## Finding the share of Se replaced by Te at which Pt2SnSe4S2 (single layer) reaches a target band gap

Calculations with PBEsol in GPAW 26.7.0 are used to find the share of Se replaced by Te at which the band gap of Pt2SnSe4S2 (single layer) equals 1.71 eV to within 0.03 eV. Relaxed structures were taken from a prior step with r2SCAN. Only the settings 0, 25, 50, 75 and 100 % were available for the runs.

The first run, at 100 %, gives 1.12 eV.

Because the opening run already used the outermost setting and came out too low, the search could move in one direction only. The next run used 50 %, with the result 1.31 eV.

The last step went the right way but not far enough, so the next run is at 0 %, further on. It gives 1.70 eV.

With 1.70 eV at 0 %, the target of 1.71 eV is met, after three runs in total.